### A target minimum direct gap among crystals of four elements

Sought: a crystal among 12 crystals of four elements with a minimum direct gap of 0.94 eV, to within 0.20 eV. Calculations use r2SCAN in GPAW, one candidate after another. The known mean atomic masses of the candidates are listed below.

\begin{tabular}{lr}
\hline
candidate & mean atomic mass (u) \\
\hline
CsRbPtI6 (F-43m) & 131 \\
Na3In2CoO6 (C2/m) & 38 \\
ZrHfGe2Se8 (C222) & 87 \\
Rb12IBr10Cl (C2/m) & 83 \\
Ba2TaBiO6 (Fm-3m) & 76 \\
Ba2ZnB2O6 (R-3m) & 42 \\
RbKMg2F6 (Fm-3m) & 29 \\
Mg3Zn2Pb3S8 (C2/m) & 68 \\
Ba3SrNi4O8 (Imm2) & 54 \\
Zr2HfGeO8 (C222) & 47 \\
Al2SnPbO6 (R32) & 48 \\
MgZnTeSe (Pmm2) & 74 \\
\hline
\end{tabular}

Earlier results for crystals of four elements link mean atomic mass and minimum direct gap: where the mean atomic mass is higher, the minimum direct gap is mostly smaller. This rule guides the search. The first candidate is Al2SnPbO6, and its minimum direct gap comes out as 1.33 eV. Since the value is too high, Ba3SrNi4O8 follows, with its higher mean atomic mass of 54 u. The result is 0.82 eV. This crystal is the one that was looked for, so the search ends here.